# Rh3Pb2S2 (R-3m): biaxial strain in the (0001) plane needed for a given strain normal to the plane

Looking for the biaxial strain in the (0001) plane that gives Rh3Pb2S2 (R-3m) a strain normal to the plane of 1.36 % (within 0.10 %). Using PET-OMAD-S in UPET 0.3.1. Settings are limited to -1.6, -0.8, +0.8 and +1.6 %. Other values cannot be run.

Started at +0.8 %. Result: -0.61 %. The result is too low. From physics, a crystal that is stretched in a plane usually gets thinner across it. So the search goes to -1.6 %. It gives 1.36 %. This is within the tolerance of the target. The search ends.